Tuning the mean nearest-neighbour distance of Si3P4 (P6_3/m) through the pressure

To find the pressure for which the mean nearest-neighbour distance of Si3P4 (P6_3/m) equals 2.2421 Å within 0.0007 Å, we run a series of PBE+D3 calculations in GPAW. We can run calculations at 0, 0.5, 1, 1.5 and 2 GPa, and at no other settings.

The first run, at 0 GPa, gives 2.2500 Å.

It is well established that pressure usually brings the atoms closer together. With the current value too high, the sensible next choice is 1 GPa, and it yields 2.2423 Å. That is within the tolerance, so the search stops here.